This search looks for a bulk modulus of 249.1 GPa, within 5.0 GPa, among 9 crystals of three elements. Each candidate is calculated in turn, using PET-OMat-S in UPET. The table lists the volume per atom of each candidate from earlier calculations.

| candidate | structure | volume per atom (Å³) |
|---|---|---|
| Ni4IrSi10 | Immm | 13.76 |
| Al3Ga3Fe2 | P2/m | 15.88 |
| Au2GeTe3 | Imm2 | 31.36 |
| HfWO4 | P4/mmm | 10.84 |
| Li4Mg3Bi | Im-3m | 20.44 |
| V6BiSb | P-6m2 | 16.06 |
| LiYTe2 | R3m | 37.61 |
| NiPdSn2 | Pmn2_1 | 18.49 |
| Ga6Sb5P | Pmm2 | 28.32 |

Among crystals of three elements, a larger volume per atom mostly goes with a lower bulk modulus. Earlier results show this, and the search uses it.

The first candidate is Ga6Sb5P. Its bulk modulus comes out as 47.2 GPa. Too low. We pick a candidate with a smaller volume per atom, HfWO4 (10.84 Å³). The result is 250.1 GPa. This crystal is the match. The search took two runs.